Which of 12 crystals that contain iron reaches a degree of spin polarisation near the Fermi level of 69 %, within 3 %? We answer by computing candidates in turn with r2SCAN in the unnamed code. For each candidate, the mean nearest-neighbour distance is known from previous calculations. These values are shown below.

```
candidate        structure  mean nearest-neighbour distance (Å)
InFe                P6/mmm                                2.686
Fe4Ni                 R-3m                                2.528
Fe2CoPb              F-43m                                2.643
FeNiSb        half-Heusler                                2.530
TiFe2BiO6               R3                                1.990
SrLuFe2O5           P4/mmm                                2.086
Fe2CoPt5            I4/mmm                                2.714
ZnFeCo2            Heusler                                2.455
Fe2Co3Au3             P4mm                                2.526
Ba2Fe2Se2OF2        I4/mmm                                2.466
Fe2PtPb              F-43m                                2.748
Fe2CoNi2              I4mm                                2.417
```

The choice of candidates follows a trend in earlier results for crystals that contain iron. There, a larger mean nearest-neighbour distance mostly comes with a lower degree of spin polarisation near the Fermi level. The first candidate is Fe2CoPt5. Its degree of spin polarisation near the Fermi level comes out as 20 %. Since the value is below the target, we try Fe2CoNi2, with a smaller mean nearest-neighbour distance of 2.417 Å. This gives 68 %. With this result inside the tolerance, the search identifies this crystal and stops.